### Tuning the lattice parameter a of GeSb2Te2S2 (Cm) by pressure

Sought: the pressure that gives GeSb2Te2S2 (Cm) a lattice parameter a of 13.1574 Å ± 0.0200 Å. Method: r2SCAN. Program: VASP 6.6.1. Calculations are available only at 0, 0.5, 1 and 1.5 GPa.

An initial calculation at 1.5 GPa gives 13.0372 Å. It is known that pressure usually shortens the lattice parameters. As the value so far is too low, the search continued with 0.5 GPa. The result was 13.2794 Å. A straight line through the last two runs reaches the target at about 1.00 GPa. The nearest available setting is 1 GPa, which gives 13.1490 Å. This satisfies the tolerance for the target value 13.1574 Å, and the search ends after three runs.